Task: find the biaxial strain in the (0001) plane at which the density of WMoTeSe3 (P3m1) reaches 8.548 g/cm³, within 0.020 g/cm³. Calculations with PBE+D3(BJ) in VASP answer this. Runs are possible only at -1, 0, +1 and +2 %.

Starting at +1 % yields 8.422 g/cm³.

Current value: too low. It is known that stretching a crystal usually lowers its density. Accordingly, 0 % comes next and gives 8.557 g/cm³.

Close enough to 8.548 g/cm³. The search stops after two runs.

Exactly 8.548 g/cm³ lies at about +0.07 %, interpolating between runs.